Searching among crystals of three elements for a crystal with a prescribed maximum zone-centre phonon frequency without LO shift

In this protocol the maximum zone-centre phonon frequency without LO shift of 10 crystals of three elements is calculated one crystal after the other with EAM in LAMMPS until one of them reaches 259.0 cm⁻¹ within 2.0 cm⁻¹. The following table lists the mean nearest-neighbour distance of each candidate, as known from earlier calculations.

```json
[
  {"candidate": "CoNi2Cu (R-3m)", "mean nearest-neighbour distance (Å)": 2.50},
  {"candidate": "CoCuAg2 (R3m)", "mean nearest-neighbour distance (Å)": 2.62},
  {"candidate": "FeCo4Ni (P3m1)", "mean nearest-neighbour distance (Å)": 2.50},
  {"candidate": "TaWMo2 (Cmm2)", "mean nearest-neighbour distance (Å)": 2.74},
  {"candidate": "CoNiPt2 (Cmmm)", "mean nearest-neighbour distance (Å)": 2.60},
  {"candidate": "Fe4Co5Ni (P4/mmm)", "mean nearest-neighbour distance (Å)": 2.45},
  {"candidate": "CoNi6Pt (P4/mmm)", "mean nearest-neighbour distance (Å)": 2.49},
  {"candidate": "Fe4Co5Pt (Cmmm)", "mean nearest-neighbour distance (Å)": 2.44},
  {"candidate": "TiTaAl2 (P2/m)", "mean nearest-neighbour distance (Å)": 2.80},
  {"candidate": "TiTaMo6 (P4/mmm)", "mean nearest-neighbour distance (Å)": 2.75}
]
```

Among crystals of three elements, a larger mean nearest-neighbour distance has in earlier results mostly gone together with a lower maximum zone-centre phonon frequency without LO shift. The search uses this to decide which candidate to try.

The first candidate is CoNi2Cu, for which the maximum zone-centre phonon frequency without LO shift comes out as 312.2 cm⁻¹. Since the result lies above the target, we turn to a crystal with a larger mean nearest-neighbour distance, namely TaWMo2 at 2.74 Å. It gives 260.1 cm⁻¹. That agrees with the target of 259.0 cm⁻¹ closely enough, so this is the crystal in question, and the search stops.